Search among 16 crystals that contain oxygen for a minimum direct gap of 2.976 eV (tolerance 0.100 eV). Each candidate run separately, LDA in SIESTA.

Earlier calculations give the following formation energy for the candidates.

| candidate | structure | formation energy (eV/atom) |
|---|---|---|
| Mg5ZnO6 | P-6m2 | -2.913 |
| TaNbAg2O6 | R3 | -2.361 |
| ZrHfO4 | Cmmm | -3.906 |
| YTaO4 | C2/c | -3.845 |
| TiSiO4 | F-43m | -3.128 |
| MgZnSi2O6 | R3 | -2.988 |
| SrZrO3 | cubic perovskite | -3.826 |
| PbSeO3 | P2_1/m | -1.084 |
| MgGeO3 | Pnma | -2.388 |
| MgSn3O4 | Pmm2 | -1.774 |
| GaInO3 | R32 | -2.033 |
| Li3PO4 | Pnma | -2.683 |
| HfO2 | Pca2_1 | -4.020 |
| ScAlGa2O6 | Cm | -3.028 |
| BaSc2B2O7 | R32 | -3.372 |
| SrSn2PbO6 | P4/mmm | -2.175 |

Guide for the search: in earlier results for crystals that contain oxygen, minimum direct gap mostly falls as formation energy rises, a higher formation energy going with a smaller minimum direct gap.

Start with GaInO3: 1.871 eV. This is too low, so the next candidate has a lower formation energy: Li3PO4, with -2.683 eV/atom. It gives 6.017 eV. A line through the last two points gives formation energy near -2.206 eV/atom. SrSn2PbO6, at -2.175 eV/atom, is nearest. Result 2.018 eV. Estimate by straight line: formation energy ≈ -2.297 eV/atom. Next TaNbAg2O6 (-2.361 eV/atom): 1.468 eV. Against the heuristic: TaNbAg2O6 is further from the target. Formation energy is not all that counts. Continuing. To bring the result up, MgGeO3 is calculated next, with a lower formation energy of -2.388 eV/atom. It gives 2.949 eV. Accepted as the crystal looked for. Total: five runs.